Among 15 crystals that contain selenium, one with a minimum direct gap of 0.607 eV, within 0.060 eV, is sought. The minimum direct gap is calculated for one candidate at a time at the LDA level with ABINIT. Below, the candidates are given with the mean nearest-neighbour distance known from earlier calculations.

```
candidate	structure	mean nearest-neighbour distance (Å)
K2Se	P6_3/mmc	3.21
Mg3ZnSe4	P3m1	2.49
MgCdSe2	P3m1	2.56
MgZnSe2	P3m1	2.44
ZrSeS	P3m1	2.57
CdPb2SeS2	P-3m1	2.83
MgZnSe2	R3m	2.44
Pb3TeSeS	P3m1	3.00
HfSeS	P3m1	2.55
SnSeS	P3m1	2.62
Li2SeO3	Cc	1.78
ZrSe2	P4_2/nmc	2.66
Ge3TeSeS	P3m1	2.67
MgCdSe2	R3m	2.56
ZnCdSe2	R3m	2.46
```

Candidates are selected on the basis that, for crystals that contain selenium, earlier results mostly link a larger mean nearest-neighbour distance with a smaller minimum direct gap.

Calculation of the first candidate, MgCdSe2 (R3m), gives 1.209 eV. The value exceeds the target, so a candidate with a larger mean nearest-neighbour distance is chosen. For CdPb2SeS2 (2.83 Å), 0.589 eV is obtained. This crystal is therefore the one sought, and the search was ended after two runs.